## Identification of a crystal with a prescribed band gap among crystals of space group P1

Calculations with PBE in CP2K are used to find, among 10 crystals of space group P1, a crystal whose band gap equals 3.694 eV to within 0.090 eV. Only one candidate is calculated at a time. Structural relaxation was carried out with LDA before the calculations reported here. The following table gives the known mean atomic mass of each candidate.

| candidate | mean atomic mass (u) |
|---|---|
| Cs2Zn2B2As3PO16 | 35.77 |
| Cs2Zn2B2AsP3O16 | 32.39 |
| Li4TeSeO6 | 27.53 |
| ZrHfW2O10 | 56.96 |
| MgZnCdHg3Te6 | 130.79 |
| Sc2CdS4 | 47.22 |
| HfSi2GeN4O2 | 39.53 |
| Zr2HfTiO8 | 44.73 |
| ZrHf3Te2S2O4 | 84.17 |
| CsZnBAsPO8 | 34.08 |

Earlier results for crystals of space group P1 show that those with a higher mean atomic mass mostly have a smaller band gap. This was used to guide the choice of candidates.

The first candidate is Cs2Zn2B2AsP3O16, for which a band gap of 4.531 eV is obtained. A crystal with a higher mean atomic mass is required because the result lies above the target. ZrHfW2O10, with a mean atomic mass of 56.96 u, is calculated next and gives 2.173 eV. Based on a straight line through the last two values, the target lies at a mean atomic mass of approximately 41.11 u. The closest candidate not yet calculated is HfSi2GeN4O2, at 39.53 u, and its result is 3.661 eV. This crystal is thus the one sought, and no further candidates were calculated. In total, three runs were made.